Target: a mean nearest-neighbour distance of 2.906 Å, within 0.030 Å. Candidates: 9 crystals of three elements. Each is calculated in turn with PET-MAD-S 1.6, using UPET.

Each candidate's mean atomic mass, known in advance, is given below.

| candidate | structure | mean atomic mass (u) |
|---|---|---|
| Ga2PN | Cm | 46 |
| NaBF4 | Cmcm | 18 |
| KNbO3 | Amm2 | 36 |
| LaSiGe | I-4m2 | 80 |
| Ta3WO8 | Pmmm | 71 |
| Hf4CdPt | C2/m | 170 |
| Hf2GeN4 | Pm | 69 |
| CuAuSn | I4/mmm | 126 |
| AlGa2P3 | P6_3mc | 43 |

The choice uses a trend from earlier results for crystals of three elements: where the mean atomic mass is higher, the mean nearest-neighbour distance is mostly larger. First candidate: CuAuSn, with 2.692 Å. To raise the result, the next crystal has a higher mean atomic mass: Hf4CdPt, 170 u, giving 2.918 Å. With this result the target 2.906 Å is met, and this crystal is the answer.